# Tuning the mean nearest-neighbour distance of TiAl6W (P4/mmm) by biaxial strain in the (001) plane

For TiAl6W (P4/mmm), we need the biaxial strain in the (001) plane at which its mean nearest-neighbour distance comes to 2.6562 Å within 0.0030 Å. We find it with PBE runs in VASP 6.6.1. Any run has to use one of -2.4, -1.6, -0.8 and 0 %.

First, at 0 %: 2.7011 Å.

It is known that stretching a crystal usually moves its atoms apart. As the current value is too high, the search moves to -1.6 % and obtains 2.6579 Å.

This lies within the tolerance of the target, so the search ends after two runs.